Determination of the biaxial strain in the (001) plane at which WS3 (ReO3 type) attains a prescribed mean nearest-neighbour distance

Calculations with r2SCAN, performed with GPAW, are used to establish at which biaxial strain in the (001) plane the mean nearest-neighbour distance of WS3 (ReO3 type) comes to 2.365 Å within 0.002 Å. The settings open to calculation are restricted to 0, +1.5, +3 and +4.5 %.

A first calculation is made at 0 %, giving 2.332 Å. The value obtained so far is too low. Since stretching a crystal usually moves its atoms apart, the next run is made at +3 %, which gives 2.354 Å. A straight line drawn through the last two points meets the target at about +4.5 %. The next run is carried out at the nearest available setting, +4.5 %, with the result 2.366 Å. Since this falls within the tolerance, the search is complete, three runs having been made.